This section seeks the biaxial strain in the (001) plane that brings the phonon-limited resistivity at 300 K of TiCd (P4/nmm) to 28.59 μΩ cm, within 0.70 μΩ cm. The calculations are done with PBEsol in the unnamed code. Within this work, runs are possible at 0, +1, +2 and +3 % and at no other settings.

The first run, at 0 %, gives 22.24 μΩ cm.

Because the opening run already used the outermost setting and came out too low, the search could move in one direction only. The next run used +1 %, with the result 23.36 μΩ cm.

The direction was right but the step too small, so the run continues further at +2 %, which yields 28.53 μΩ cm.

With this value inside the tolerance, the search is complete after three runs.